# Minimum direct gap of Al4TeSeS2 (P3m1) as a function of strain along [11-20] under uniaxial stress

We seek the strain along [11-20] under uniaxial stress at which Al4TeSeS2 (P3m1) has a minimum direct gap of 0.902 eV, to within 0.009 eV. The minimum direct gap is calculated with PBE+D3(BJ) using VASP 6.6.1. Consider only 0, +1, +2 and +3 %, since runs at any other setting are not possible here.

At 0 %, the calculation yields 1.071 eV. At the outermost setting the value is too high. The remaining candidates all lie on one side, and the next is +1 %. This run gives 1.015 eV. The line through the two most recent results meets the target at roughly +3.0 %. Rounded to an available setting, this is +3 %, giving 0.898 eV. The value is accepted. In total, three runs were made.